For Re2Se3S (single layer), we search for the biaxial strain in its plane that yields a film height of 3.643 Å within 0.005 Å, running PET-MAD-S 1.6 calculations in UPET 0.3.1. Runs are available at -1.5, -0.75, 0, +0.75 and +1.5 % and at no other settings.

We begin at +0.75 % and obtain 3.583 Å. The first value is too low, but the way up is not yet clear. A run at 0 % gives 3.607 Å.

A further step in the same direction, to -0.75 %, follows and gives 3.630 Å. A linear estimate places the target at about -1.17 %. Taking the nearest available setting, -1.5 %, we obtain 3.654 Å. No available setting meets the target. The target of 3.643 Å lies between the results for -1.5 % and -0.75 %, which are neighbours, and -1.5 % comes closest with 3.654 Å. Linear interpolation between them places the target near -1.16 %.